At which pressure does the volume per atom of ZrWMo2N4 (P2/m) come to 10.258 Å³, within 0.007 Å³? To answer this, PBEsol calculations are run in VASP at several settings. The set of settings for which runs can be carried out is fixed to 0, 1.5, 3 and 4.5 GPa.

At 1.5 GPa, the first calculation gives 10.298 Å³. Because pressure lowers the volume per atom, and the value so far is too high, the workflow moves to 4.5 GPa. This run gives 10.211 Å³. From the last two runs, a linear estimate puts the target at about 2.9 GPa. The run is made at 3 GPa, the nearest available setting, and gives 10.254 Å³. With 10.254 Å³ at 3 GPa, the target is met, and the search ends after three runs.